## Selecting from crystals of space group Pm-3m that contain selenium by lattice parameter a

There are 9 crystals of space group Pm-3m that contain selenium to choose from. We want a lattice parameter a of 5.74 Å, with a tolerance of 0.02 Å. VASP computes one candidate at a time with AM05.

The table below lists the known mean atomic mass of each candidate.

| candidate | mean atomic mass (u) |
|---|---|
| Ge4Se3S | 69.9 |
| Hg4Se3S | 133.9 |
| AlIn3Se4 | 85.9 |
| Sn3PbSe4 | 109.9 |
| Cd4Se3S | 89.8 |
| Sn4Se3S | 93.0 |
| SnPb3Se4 | 132.0 |
| Pb4Se3S | 137.2 |
| Al3InSe4 | 64.0 |

Earlier results for crystals of space group Pm-3m that contain selenium show a pattern. Those with a higher mean atomic mass mostly have a larger lattice parameter a. This guides the choice.

Sn3PbSe4 is calculated first. Its lattice parameter a is 6.00 Å. The value is too high. We choose AlIn3Se4, whose mean atomic mass is lower, at 85.9 u. It returns 5.74 Å. This crystal is the one we were looking for. The search ends.